Using Quantum ESPRESSO 7.5 with PBEsol, we vary the biaxial strain in the (001) plane for Rb2HgF4 (I4/mmm) until its density comes to 5.194 g/cm³, within 0.007 g/cm³. Runs are possible only at -2.25, -1.5, -0.75 and 0 %, so the answer is limited to these settings.

The search begins at 0 %, which gives 5.154 g/cm³. The value so far is too low. Since stretching a crystal usually lowers its density, the next run moves to −0.75 %. It gives 5.199 g/cm³. This is within the tolerance, so the search stops here.